It was to be determined at which biaxial strain in the (001) plane the density of YCu4Au (F-43m) comes to 9.78 g/cm³ within 0.02 g/cm³. Calculations were performed with SevenNet at the SevenNet-l3i5 level. No runs can be carried out except at 0, +1.5, +3 and +4.5 %.

Initially, +3 % was used, and 9.66 g/cm³ was obtained. So far the result is too low. It is known that stretching a crystal usually lowers its density. Accordingly, 0 % is chosen as the next setting, and 9.89 g/cm³ is obtained. According to a straight line through the last two runs, the target lies at about +1.4 %. The closest setting available, +1.5 %, gave 9.77 g/cm³. This lies within the tolerance, and the search is ended.